We sought the thickness of a film with (100) faces at which the ionisation energy of Ga3As2P (I-4m2) reaches 5.193 eV, within 0.010 eV, using LDA calculations in VASP 6.6.1. Prior to these calculations, all structures were relaxed with r2SCAN. Runs can be carried out only at 4, 6, 8 and 10 Å, with no intermediate settings.

A first calculation at 4 Å gives a value of 5.448 eV.

With the first run placed at one end of the range of settings and its result too high, all remaining candidates lie on a single side. Among them, 8 Å comes next, and it gives 5.240 eV.

This moves toward the target without reaching it, and the next run, further on at 10 Å, yields 5.194 eV.

The value is within the tolerance, which ends the search.